The question here is which biaxial strain in the (0001) plane sets the maximum atomic spin moment of MnCoNi (P3m1) to 3.09 μB, within 0.04 μB, and we answer it with r2SCAN calculations in VASP. Before these calculations, the crystal structures are relaxed with PBEsol. The available settings are -3, -1.5, 0, +1.5 and +3 %, and no others.

We start at +3 % and obtain 3.19 μB. A first result above the target at the outermost setting leaves only one direction open. The search therefore turns to 0 % and finds 2.89 μB. A straight line through the two latest results crosses the target near +2.0 %. We therefore calculate at +1.5 %, the nearest setting, and get 3.08 μB. The value falls within the tolerance, and the search concludes here.